Among 14 crystals of space group Cm, the one with a band gap of 0.67 eV, within 0.10 eV, was sought by calculating one candidate after another with r2SCAN in the unnamed plane-wave code. The geometries were taken from an earlier relaxation with PBE. For every candidate, the table below gives the mean atomic mass, which was known beforehand.

| candidate | mean atomic mass (u) |
|---|---|
| GaAlP2 | 39.66 |
| AlGaIn3P3N2 | 56.21 |
| W2TeO9 | 53.27 |
| WMoSi2Ge2 | 80.20 |
| AlIn3B2P6 | 48.24 |
| Y2TaAsO8 | 46.81 |
| TaBi2PO8 | 63.16 |
| HfCdO3 | 67.78 |
| Ti4SN4O | 29.56 |
| Mg7HgSe2S6 | 45.06 |
| TaMo5N6 | 62.06 |
| GaAlSb2 | 85.06 |
| MnFe4Pd11 | 90.56 |
| Al3Cu4AgPt2 | 83.32 |

The choice of candidates was guided by a trend seen earlier for crystals of space group Cm: where the mean atomic mass is higher, the band gap is mostly smaller. The first candidate is HfCdO3, whose band gap comes out as 2.58 eV. The value is too high, which points to a crystal with a higher mean atomic mass, and MnFe4Pd11, whose mean atomic mass is 90.56 u, yields 0.00 eV. A straight line through the last two results puts the target at a mean atomic mass of about 84.64 u. Of the candidates left, GaAlSb2 comes nearest, at 85.06 u, and it gives 0.63 eV. At 0.63 eV, the result for GaAlSb2 meets the target of 0.67 eV, which ends the search after three runs.